For Cd2AgAuBi2 (R3m), we look for the biaxial strain in the (0001) plane at which the volume per atom equals 26.470 Å³ within a tolerance of 0.020 Å³. The answer is found by running PBE calculations in VASP at several settings. Runs can be carried out at -1, -0.5, 0, +0.5 and +1 % and at no other settings.

A first calculation at -0.5 % returns 26.387 Å³. The result up to here was too low. Given that stretching a crystal usually gives it more volume, the appropriate next setting was +0.5 %, and it gave 26.564 Å³.

According to a linear estimate based on the last two runs, the target is reached at about -0.03 %. The nearest available setting is 0 %, where the result is 26.473 Å³. This is within the tolerance of the target, so the search ended here after three runs.

Each run mentioned in this section appears in the table below, arranged in the order of execution.

| strain (%) | volume per atom (Å³) |
|---|---|
| -0.5 | 26.387 |
| 0.5 | 26.564 |
| 0 | 26.473 |